The aim was to find the share of W replaced by Zr at which the distance to the site's neighbours of W3Mo (Cmmm) reached 2.7830 Å within 0.0050 Å. This was determined from EAM calculations in LAMMPS. The grid of settings comprised 0, 4.17, 8.33 and 16.67 % only.

A first calculation was made at 4.17 % and gave 2.7658 Å. A second run was needed to determine the direction, because the value was too low. At 16.67 % it gave 2.8337 Å. The straight line through the previous two runs crossed the target at about 7.3 %. At 8.33 %, the setting nearest to this, the value was 2.7853 Å. This was within the tolerance, and the search ended.